Among 13 crystals that contain gallium, one with an effective electron mass of 0.23 mₑ, within 0.01 mₑ, was sought. The effective electron mass was calculated for one candidate at a time with GPAW at the r2SCAN level. The crystal structures had been relaxed beforehand with PBE.

For each candidate, the minimum direct gap was determined in earlier calculations. These values are listed in the following table.

<table>
<tr><th>candidate</th><th>minimum direct gap (eV)</th></tr>
<tr><td>GaInN2 (Cm)</td><td>0.7</td></tr>
<tr><td>Ga3In3AsP5 (P3m1)</td><td>0.5</td></tr>
<tr><td>Al5GaN6 (R3)</td><td>4.3</td></tr>
<tr><td>AlGaIn2N4 (Pm)</td><td>1.0</td></tr>
<tr><td>Ga5InP6 (Cm)</td><td>1.5</td></tr>
<tr><td>Al2Ga3InP6 (Pm)</td><td>1.8</td></tr>
<tr><td>AlGaSbP (Cm)</td><td>0.9</td></tr>
<tr><td>AlGa2InO6 (R3)</td><td>3.2</td></tr>
<tr><td>GaInBi2O6 (P-6m2)</td><td>2.2</td></tr>
<tr><td>ZnGa4HgS8 (C2)</td><td>2.1</td></tr>
<tr><td>AlGa2As2P (I-4m2)</td><td>1.6</td></tr>
<tr><td>ScAlGa2O6 (R3)</td><td>4.4</td></tr>
<tr><td>Ga2InB3N6 (P3m1)</td><td>0.9</td></tr>
</table>

In earlier results for crystals that contain gallium, candidates with a larger minimum direct gap mostly showed a larger effective electron mass as well. The search is directed accordingly.

Ga5InP6 was calculated first, yielding an effective electron mass of 0.17 mₑ.

The value falls short of the target. Accordingly, ZnGa4HgS8, whose minimum direct gap is larger at 2.1 eV, was calculated next and yielded 0.23 mₑ.

This crystal meets the tolerance and is recorded as the result of the search, which required two runs.